The search covers 9 films that contain oxygen and seeks a work function of 4.500 eV, within 0.100 eV. Each step is one PBEsol calculation in Quantum ESPRESSO.

The mean nearest-neighbour distance of each candidate is known from earlier calculations and listed below.

| candidate | crystal structure | film | mean nearest-neighbour distance (Å) |
|---|---|---|---|
| LaCuO3(11-20) | R-3c | 5.5 Å | 1.96 |
| Ca4SbAsO(100) | I4mm | 11.4 Å | 2.56 |
| PtO(101) | P4_2/mmc | 8.0 Å | 2.00 |
| NaRhO2(11-20) | R-3m | 9.4 Å | 2.09 |
| TiRuO4(100) | Cmmm | 9.7 Å | 1.90 |
| IrO2(001) | I4_1/amd | 7.2 Å | 1.97 |
| Sr4Sb2O(100) | I4/mmm | 12.3 Å | 2.81 |
| SrRuO3(001) | Pnma | 11.1 Å | 2.04 |
| Ti2SO(010) | Imm2 | 12.2 Å | 2.10 |

Earlier results for films that contain oxygen show that those with a larger mean nearest-neighbour distance mostly have a smaller work function. This guides the choice.

LaCuO3(11-20) is calculated first and gives 6.180 eV. The result is above the target. A larger mean nearest-neighbour distance is needed, so Ti2SO(010) (2.10 Å) comes next and gives 3.648 eV. A straight line through the last two results puts the target at a mean nearest-neighbour distance of about 2.05 Å. Of those left, SrRuO3(001) (2.04 Å) is nearest and gives 4.510 eV. This crystal meets the target 4.500 eV, and the search ends.